A transverse speed of sound of 3.4 km/s, within 0.1 km/s, is the target of this search among 15 crystals that contain selenium. For each candidate, the transverse speed of sound is obtained from a separate PET-OMAD-S+D3(BJ) calculation in UPET. The candidates are listed below together with their mean atomic mass, which is known beforehand.

```
candidate              mean atomic mass (u)
Mg2SiSe4 (spinel)                      56.1
Mg2ZnCdSe4 (P3m1)                      67.8
Mg2Cd2Te3Se (Fmm2)                     91.9
Zn6SeS5 (P-4m2)                        52.6
Zn3Cd2HgTe3Se3 (P31m)                 103.4
Mg5TeSe4 (I4/m)                        56.5
SbAsTe2Se (P2_1/m)                    106.2
In2Cu2SeS3 (C2)                        66.5
SiGe3Se4S4 (P1)                        57.5
MgZn2SeS2 (I-4m2)                      49.7
Mg3Te2Se (P3m1)                        67.8
ZnCu2SnSe2S2 (P1)                      66.7
Zn3Te2Se (P3m1)                        88.4
ZnSe (P6_222)                          72.2
NaVSeS (P-6m2)                         46.2
```

The choice of candidates is guided by earlier results for crystals that contain selenium, in which a higher mean atomic mass mostly goes with a lower transverse speed of sound.

As the first candidate, SiGe3Se4S4 is calculated, and its transverse speed of sound comes out as 2.1 km/s. This result is below the target, so a crystal with a lower mean atomic mass is taken next: NaVSeS, whose mean atomic mass is 46.2 u. It gives 3.4 km/s. This is within the tolerance around the target of 3.4 km/s, so this crystal is the one sought. The search is ended after two runs.